For NiPtGe2 (Pmn2_1), we look for the biaxial strain in the (001) plane at which the strain normal to the plane comes to 1.3 % within 0.1 %. All runs use WC and are done in SIESTA. Runs can be done at -1, -0.5, +0.5 and +1 %, but not at any setting in between or beyond.

The search begins at +0.5 %, with a result of -0.6 %. The value we have is too low, and we know that a crystal that is stretched in a plane usually gets thinner across it. That points us to -1 %. This run gives 1.3 %. That falls close enough to 1.3 %, and the search is done.